# Tuning the Fermi velocity of TaNbC2 (R-3m) by biaxial strain in the (0001) plane

This search looks for the biaxial strain in the (0001) plane that brings the Fermi velocity of TaNbC2 (R-3m) to 7.77 ×10⁵ m/s. A deviation of up to 0.01 ×10⁵ m/s is accepted. All runs use PBE in CP2K. Before these calculations, all structures had been relaxed with LDA. The set of possible settings was limited to -1.5, -1, -0.5 and 0 %.

The starting point is -0.5 %. It gives 7.71 ×10⁵ m/s.

This is too low. One run does not show which direction to go, so a second run is made at -1 %. It gives 7.77 ×10⁵ m/s. This is close enough to the target value of 7.77 ×10⁵ m/s. The search therefore ends.